We search 10 crystals that contain silicon for a minimum direct gap of 6.595 eV, within 0.070 eV, calculating one candidate at a time with PBEsol in GPAW. The crystal structures were relaxed beforehand with r2SCAN. The table below gives the known mean atomic mass of every candidate.

\begin{tabular}{lrr}
\hline
candidate & structure & mean atomic mass (u) \\
\hline
Y2Si2S7 & C2/m & 41.7 \\
SiO2 & Ama2 & 20.0 \\
Mg2SiSnN4 & C2 & 31.4 \\
SnSiO4 & Ima2 & 35.1 \\
SiGeSn2O8 & Imm2 & 38.8 \\
SiGeO4 & P2/c & 27.5 \\
Si7Sn & P-4m2 & 39.4 \\
SiC & P6\_3mc & 20.0 \\
ZrSiPb2O6 & Amm2 & 63.0 \\
CaCu2SiSeS3 & Cm & 46.3 \\
\hline
\end{tabular}

Since earlier results for crystals that contain silicon mostly pair a higher mean atomic mass with a smaller minimum direct gap, the candidates are chosen accordingly.

For the first candidate, CaCu2SiSeS3, the minimum direct gap comes out as 1.681 eV.

Being below the target, this calls for a lower mean atomic mass. SiO2, at 20.0 u, gives 6.633 eV.

The crystal matches the target value 6.595 eV within the tolerance, which ends the search.